## Finding a crystal with a given effective electron mass among crystals of four elements

This example searches among 15 crystals of four elements. The goal is an effective electron mass of 0.387 mₑ, within 0.030 mₑ. Each run calculates one candidate with r2SCAN in VASP 6.6.1. The atomic positions and cells had already been relaxed with PBE. From earlier calculations, each candidate has a known band gap. The table gives them.

\begin{tabular}{lrr}
\hline
candidate & structure & band gap (eV) \\
\hline
MgZnAl4O8 & F-43m & 5.0 \\
MgZnCd4O6 & Cm & 0.6 \\
Rb2BaSrBr6 & P2\_1/c & 5.0 \\
Cd3HgSeS3 & Pm & 0.8 \\
KScTi2O6 & Amm2 & 2.9 \\
HfAl2PbO6 & R32 & 2.7 \\
CaZnPI & R3m & 1.9 \\
Al2GaSb2As & P3m1 & 0.5 \\
Mg2ZrHfO6 & P4/mmm & 1.4 \\
Sr2TiPbO6 & P4/mmm & 0.6 \\
Ba3Ti2SnO9 & P4/mmm & 2.1 \\
GaAgSeS & C2 & 0.9 \\
LuAlSi2O7 & C2/m & 5.3 \\
KNaNb2O6 & R3m & 2.9 \\
Al3Ga3AsP5 & Pmm2 & 1.7 \\
\hline
\end{tabular}

Earlier results for crystals of four elements show that those with a larger band gap mostly have a larger effective electron mass. We use this to choose the next candidate.

1. Start with LuAlSi2O7. Its effective electron mass is 0.465 mₑ.
2. The value is above the target. The next candidate should have a smaller band gap. We take Rb2BaSrBr6, whose band gap is 5.0 eV. The result is 0.383 mₑ.

This crystal meets the target of 0.387 mₑ. We stop after two runs.